The task is to find the strain along [100] under uniaxial stress at which NiPtRu2Ge4 (Pm) has a uniaxial stress of -1.97 GPa. A result within 0.20 GPa counts. We use MACE-MPA-0 in MACE 0.3.16. We can only run the calculation at a fixed set of settings. These are -2, -1, +1 and +2 %.

We start at +1 %. The result is 1.08 GPa.

We are too high at the moment. Recall that more stretching needs more tensile stress. This points us to -2 %, which gives -2.11 GPa.

The result lies within the tolerance. The search is over after two runs.